Using M11 in VASP, we look for the biaxial strain in the (110) plane at which HgPbSe2 (P-4m2) has a minimum direct gap of 5.121 eV, give or take 0.005 eV. Before these calculations, the structures had been relaxed with HSE06. Calculations are available only at the following settings: 0, +1, +2 and +3 %.

The search begins with a run at +3 %, which gives 5.058 eV. Since the first run already sat at one end of the range and fell short, the search can only continue in one direction. The next run uses +2 % and returns 5.090 eV. A linear estimate based on the last two runs points to about +1.0 %. At +1 %, the closest setting available, we obtain 5.123 eV. With that, the target is reached within the tolerance and the workflow stops.